## Matching a set Debye temperature within crystals that contain tantalum

The aim is to find, among 13 crystals that contain tantalum, one with a Debye temperature of 600.0 K, within 10.0 K. Candidates are calculated one by one with SevenNet-l3i5 in SevenNet 0.13.0. Previously calculated volume per atom for each candidate:

| candidate | structure | volume per atom (Å³) |
|---|---|---|
| Na2TaNbO6 | C2 | 14.1 |
| TiTaV2C4 | P2/m | 9.9 |
| BaTaAsO2 | P4/mmm | 17.9 |
| BaTaNO2 | P4/mmm | 14.2 |
| TaAs | wurtzite | 20.7 |
| K2TaSbO6 | P4/mmm | 13.0 |
| Ta2VN3 | R32 | 10.4 |
| Ta3VC4 | Cmmm | 10.8 |
| Ti2TaWSi4 | Pmm2 | 15.2 |
| TaAs | NiAs type | 17.6 |
| TiTa2Cr2C5 | I4/mmm | 10.1 |
| BaTaPO2 | P4/mmm | 17.2 |
| TaNbP2 | Pmma | 16.1 |

Earlier results for crystals that contain tantalum show that those with a larger volume per atom mostly have a lower Debye temperature. This guides the choice.

Run 1 is Ti2TaWSi4. Its Debye temperature is 381.3 K.

The value is below the target, so TiTa2Cr2C5 comes next. Its volume per atom, 10.1 Å³, is smaller, and its result is 607.5 K.

This is the crystal sought, and the search ends.